Search among crystals that contain zinc for a given effective hole mass

Task: find which of 9 crystals that contain zinc has an effective hole mass of 0.8 mₑ, within 0.1 mₑ. The effective hole mass is calculated for one candidate at a time with PBEsol in Quantum ESPRESSO 7.5. Earlier calculations give the band gap of each candidate:

| candidate | band gap (eV) |
|---|---|
| NaZnBO3 (C2/c) | 3.0 |
| Mg3ZnS4 (R-3m) | 1.7 |
| ZnPbTe2 (R3m) | 0.4 |
| MgZn3TeS3 (P3m1) | 0.3 |
| Zn3Be2Se2S3 (R3m) | 2.0 |
| Zn2PI (R3m) | 0.8 |
| ZnBeS2 (P-4m2) | 2.9 |
| ZnSn2O3 (C2/m) | 1.3 |
| ZnSiO3 (Pnma) | 3.8 |

Within crystals that contain zinc, candidates with a larger band gap have mostly shown a larger effective hole mass in earlier results, which directs the selection. The first candidate is MgZn3TeS3, with an effective hole mass of 0.3 mₑ. To raise the result, Mg3ZnS4 is tried, with a larger band gap of 1.7 eV. It gives 0.9 mₑ. This is the crystal being looked for. The search ends after two runs.